The aim is to find the strain along [010] under uniaxial stress at which NbMoAs4 (Cm) has a mean nearest-neighbour distance of 2.600 Å, within 0.001 Å. The runs were made with PBE in VASP. Runs are possible at -1.2, 0, +1.2 and +2.4 %, and not at any setting in between.

The first run, at 0 %, gives 2.605 Å.

It is known that stretching a crystal usually moves its atoms apart. As the value obtained so far is too high, the search moves to -1.2 %, and the result there is 2.600 Å.

This meets the target of 2.600 Å within the tolerance, and no further runs are needed.